**ReMo3Se2S6 (Cm): reaching a target volume per atom by varying the biaxial strain in the (100) plane**

We want to find the biaxial strain in the (100) plane at which the volume per atom of ReMo3Se2S6 (Cm) reaches 17.12 Å³, within 0.03 Å³. To answer this, we run PBE+D3(BJ) calculations in VASP 6.6.1. The settings open to us are limited to -2.25, -1.5, -0.75 and 0 %, so only these can be considered.

We begin at −0.75 %, which gives 17.55 Å³. We know that stretching a crystal usually gives it more volume. With the current value too high, this points to −1.5 % as the next setting, and the run there gives 17.34 Å³.

Fitting a straight line to the last two points, we expect the target at roughly −2.29 %. The closest available choice, −2.25 %, yields 17.14 Å³. This value is close enough to the target, so the search is finished.

All runs described above are summarised in the next table, in the order in which they were made.

| strain (%) | volume per atom (Å³) |
|---|---|
| −0.75 | 17.55 |
| −1.5 | 17.34 |
| −2.25 | 17.14 |